We look for a crystal with an effective hole mass of 2.72 mₑ, within 0.10 mₑ. There are 12 crystals that contain silicon to choose from. Each candidate is calculated on its own, with rev-vdW-DF2 in CP2K 2026.2. Before these calculations, the structures were relaxed with a different method, PBEsol. Here is the band gap for each candidate, taken from earlier calculations.

```
candidate         band gap (eV)
TiSiC2 (P3m1)               0.6
Si5Ge6Sn (Cm)               0.3
Si5GeN8 (Pm)                4.2
Si4SnC5 (P3m1)              0.9
Si2GeN4 (P2_1/m)            3.7
ZrSi2O6 (C2)                5.1
HfSiC2 (P3m1)               0.6
TiSi2O6 (C2)                4.3
Si3GeO8 (Cmmm)              3.8
Si2SnO6 (C2)                3.5
ZrSi4GeN8 (Pm)              2.5
Si3GeO8 (R-3)               2.8
```

For crystals that contain silicon, earlier results show that a larger band gap mostly goes with a larger effective hole mass. We use this to pick the next candidate.

The search begins with Si3GeO8 (Cmmm), which gives 1.32 mₑ.

Too low. We move to a larger band gap and choose ZrSi2O6, whose band gap is 5.1 eV. The result is 3.84 mₑ.

From the last two points, a straight line suggests a band gap near 4.5 eV. We take TiSi2O6, which has 4.3 eV. The result is 2.69 mₑ.

This value is close enough to 2.72 mₑ. We have found our crystal.